# Tuning the density of K2Te (antifluorite) by biaxial strain in the (001) plane

For K2Te (antifluorite), the question is which biaxial strain in the (001) plane gives a density of 2.55 g/cm³, with a tolerance of 0.01 g/cm³. The runs use PBE+D3 in GPAW. Calculations are available only at -2, -1, 0, +1 and +2 %.

Starting at −2 %, the result is 2.59 g/cm³. The value found up to this point is too high. Stretching a crystal usually lowers its density, so the search moves to 0 %, where the result is 2.52 g/cm³. On a straight line through the last two runs, the target falls at roughly −0.9 %. The next run is therefore at −1 %, which gives 2.55 g/cm³. This meets the target of 2.55 g/cm³ within the tolerance, which ends the search.

For reference, the runs are summarized below in the order in which they were performed.

```
strain (%)  density (g/cm³)
−2                     2.59
0                      2.52
−1                     2.55
```